## Which value of the pressure gives Cd2Sn2TeS3 (Pmmm) the required change in volume per atom

We want the pressure that brings the change in volume per atom of Cd2Sn2TeS3 (Pmmm) to -1.83 %, with a tolerance of 0.20 %. To find it, we run calculations with SevenNet-l3i5 in SevenNet at several settings. Keep in mind that results can be obtained for 1, 2, 3 and 4 GPa only, so those are the settings we can check.

We start at 4 GPa. The result is -5.98 %. We began at one end of the range and got a value below the target. The search can only continue in one direction now. Trying 3 GPa gives -4.66 %. Drawing a straight line through the last two points, we expect the target near 0.9 GPa. We run the closest setting, 1 GPa, and get -1.69 %. We are within the tolerance now, and the search stops.